We want to find the thickness of a film with (100) faces at which Al2AsP (P-4m2) has an electron affinity of 4.22 eV, to within 0.04 eV, using HSE06 calculations in VASP. The geometries used here come from an earlier relaxation with PBE. Calculations are available only at the following settings: 6, 9.9, 13.9 and 17.9 Å.

The search opens with a run at 6 Å, which gives 4.96 eV.

Starting at the limit of the range, the first run gave too high a value. The remaining settings all lie on one side of it. Of these, 13.9 Å comes next. Its run gives 4.32 eV.

We are closer but not there yet, so the next run goes further, to 17.9 Å. It yields 4.21 eV.

This is close enough to 4.22 eV to end the search, which took three runs in total.

Each run mentioned above appears in the table that follows, listed in the sequence in which it was made.

```
thickness (Å)  electron affinity (eV)
6                                4.96
13.9                             4.32
17.9                             4.21
```